Pressure needed for a given electronic permittivity in KI (NiAs type)

For KI (NiAs type), the pressure is sought at which the electronic permittivity comes to 2.95 (within 0.02). The runs use PBE in VASP. Only the settings 0, 1, 2 and 3 GPa are available for runs.

First run: 0 GPa, giving 2.80.

Since the first run sat at one end of the range and came out too low, only the settings on the opposite side are left. 1 GPa is next and gives 2.92.

The change was in the right direction but too small, so the next run is further on, at 2 GPa. It gives 3.01.

No setting meets the target. 1 GPa and 2 GPa are neighbours whose results bracket 2.95, but neither lies within the tolerance. The closer is 1 GPa, with 2.92. A straight line between the two reaches 2.95 at about 1.3 GPa.

Summary of all runs, in chronological order:

```
pressure (GPa)  electronic relative permittivity
0                                           2.80
1                                           2.92
2                                           3.01
```